**Finding the biaxial strain in the (001) plane at which VWO4 (Cmmm) reaches a target strain normal to the plane**

Target: a strain normal to the plane of 2.062 % for VWO4 (Cmmm), within 0.200 %. Setting to vary: biaxial strain in the (001) plane. Each value is calculated with LDA in VASP. The available settings are -2, -1, +1 and +2 %. No other values can be run.

First run: +2 %. Result: -1.486 %. The current result is too low. We know that a crystal that is stretched in a plane usually gets thinner across it. So we move to -1 %. The result there is 0.918 %. Draw a straight line through the last two points. It hits the target near -2.4 %. The next run is at -2 % and gives 1.957 %. This is within the tolerance. The search ends after three runs.